### Finding the share of Se replaced by S that gives CdSe (wurtzite) a chosen longitudinal speed of sound

For CdSe (wurtzite), we look for the share of Se replaced by S at which the longitudinal speed of sound equals 4.5 km/s within 0.1 km/s. Each run uses Stillinger-Weber in LAMMPS. The setting must come from the list 0, 16.7, 50, 83.3 and 100 %, as these are the only values at which a run is possible.

At 16.7 %, the starting point, the calculation yields 4.2 km/s.
This value is too low, and one run does not tell us which way to go, so we add a second run at 50 %. It gives 4.5 km/s.
The value falls within the tolerance, which concludes the search.